WMo2N3 (P-6m2): biaxial strain in the (11-20) plane needed for a given strain normal to the plane

WMo2N3 (P-6m2), strain normal to the plane. Want -1.4 %, within 0.2 %. Will scan biaxial strain in the (11-20) plane. r2SCAN calculations in VASP. The available settings are -2, -1, +1 and +2 %. Nothing in between can be run.

First run at +1 %: -0.7 %. Value too high at this point. A crystal that is stretched in a plane usually gets thinner across it, so we try +2 % next. The run gives -1.4 %. This meets the target of -1.4 %. Done after two runs.